Among 12 crystals of space group P3m1, a crystal with a volume per atom of 14.63 Å³, within 0.80 Å³, is sought. Candidates are calculated one after the other with PET-OMat-S in UPET. The mean atomic mass of each candidate is already known and is listed below.

```
candidate   mean atomic mass (u)
CoSnN2                        51
ZrNb3Mo2C3                    66
TiAlN2                        26
Co5CuAg6                      84
AlIn2Sb2As                    96
Ge2Pb3C                      130
TaCrMo4N6                     58
In3SbAsP                      95
GaIn2Sb2P                     96
Cd3HgTe2S2                   107
Al3Ga3SbP5                    47
In3Bi2P                      132
```

The selection is guided by a trend seen in earlier results for crystals of space group P3m1: where the mean atomic mass is higher, the volume per atom is mostly larger as well.

1. A first calculation was made for Ge2Pb3C, giving 28.66 Å³.
2. The last result lies above the target, which points to a crystal with a lower mean atomic mass. Co5CuAg6, at 84 u, produces 14.55 Å³.

This is the crystal that was looked for, and no further candidates are examined. In total, two runs were required.